Calculations with PBE+D3(BJ) (VASP) are used to find the biaxial strain in the (0001) plane that brings the density of HfSnSe4 (P-3m1) to 6.94 g/cm³, within 0.02 g/cm³. Calculations are available only at the following settings: -1.6, -0.8, 0, +0.8 and +1.6 %.

The first setting, −0.8 %, yields 6.86 g/cm³. The result so far is too low. Given that stretching a crystal usually lowers its density, −1.6 % is chosen next and yields 6.94 g/cm³. With this result inside the tolerance, the search concludes after two runs.